### Matching a wanted Debye temperature within a set of crystals of three elements

This brief records a search among 13 crystals of three elements for a Debye temperature of 165 K (tolerance 20 K). Each candidate is calculated in turn with the unnamed plane-wave code at the PBEsol level.

Earlier calculations provide the volume per atom for every candidate, as given in the following table.

| candidate | structure | volume per atom (Å³) |
|---|---|---|
| Sc2AlSi2 | Immm | 17.17 |
| TiCrSb2 | P-3m1 | 20.24 |
| Lu3YO6 | R3 | 13.62 |
| K4I3Cl | Im-3m | 35.33 |
| CoNiW2 | Pmmm | 12.83 |
| MnCo2Sb | Heusler | 13.03 |
| HfTiC2 | I4_1/amd | 11.12 |
| ZrAlC2 | R-3m | 11.30 |
| Mn2ZnS3 | Immm | 15.49 |
| LuNbO4 | P2/c | 11.64 |
| TiNb2N3 | P-6m2 | 10.28 |
| Ag2SiSe3 | Cmc2_1 | 23.91 |
| In2AsP | Pm | 26.75 |

For crystals of three elements, previous results indicate that the Debye temperature is mostly lower where the volume per atom is larger. The choice of candidates is guided accordingly.

The first candidate is Lu3YO6, with a Debye temperature of 398 K. The result is too high, so a crystal with a larger volume per atom is taken next: Ag2SiSe3, with a volume per atom of 23.91 Å³. It gives 190 K. The straight line through the two most recent results reaches the target near a volume per atom of 25.15 Å³. In2AsP, with 26.75 Å³, is the closest candidate left. Its result is 261 K. The value for In2AsP runs counter to the rule of thumb, moving away from the target. Volume per atom is therefore not the sole guide, and further candidates are considered. Being too high, the last result points to a larger volume per atom. K4I3Cl, with 35.33 Å³, is calculated next and gives 155 K. With this result inside the tolerance, the crystal is identified and the search stops.